Objective: a mean nearest-neighbour distance of 2.2464 Å ± 0.0010 Å for SrHfO3 (cubic perovskite), reached by adjusting the share of Sr replaced by Ba. Method: PBE, run in VASP 6.6.1. The search is confined to 0, 25, 50 and 75 %, since runs are possible at these settings only.

The first run, at 0 %, gives 2.2407 Å. With 50 %, the next run gives 2.2538 Å. This follows from the first run, which used the outermost setting and returned a value that was too low, so only one side of the range was left to search. Fitting a straight line to the last two results puts the target near 22 %. A run at 25 %, the nearest available setting, yields 2.2463 Å. That meets the target of 2.2464 Å within the set tolerance, so no further runs are needed.